The search covers 12 crystals that contain gallium, with the goal of a Debye temperature of 660.09 K to within 20.00 K. Candidates are calculated one by one with PET-MAD-S 1.6 as implemented in UPET 0.3.1. The table below lists the volume per atom of each candidate, taken from earlier calculations.

<table>
<tr><th>candidate</th><th>volume per atom (Å³)</th></tr>
<tr><td>GaInN2 (P-4m2)</td><td>13.362</td></tr>
<tr><td>La3GaIn2Pt3 (Amm2)</td><td>23.229</td></tr>
<tr><td>Ga4SbAs2P (Pm)</td><td>23.531</td></tr>
<tr><td>Al3GaB2P6 (Cm)</td><td>17.302</td></tr>
<tr><td>Ga2In4Sb3As3 (Cm)</td><td>29.584</td></tr>
<tr><td>GaP (rock salt)</td><td>16.690</td></tr>
<tr><td>ScAl2GaN4 (P3m1)</td><td>11.621</td></tr>
<tr><td>GaInAsN (R3m)</td><td>19.015</td></tr>
<tr><td>AlGa2P3 (I-4m2)</td><td>20.333</td></tr>
<tr><td>Al4GaP5 (I-4)</td><td>20.472</td></tr>
<tr><td>Al2GaIn2P5 (R3m)</td><td>22.486</td></tr>
<tr><td>ScGaIn4N6 (Cm)</td><td>14.640</td></tr>
</table>

In earlier results for crystals that contain gallium, those with a larger volume per atom mostly had a lower Debye temperature. The search relies on this trend when choosing candidates.

For the first candidate, GaInAsN, the calculated Debye temperature is 244.16 K.

The result lies below the target, so the search turns to ScAl2GaN4, whose volume per atom of 11.621 Å³ is smaller. Its calculated value is 650.81 K.

This is close enough to the target of 660.09 K, and the search among the crystals ends here.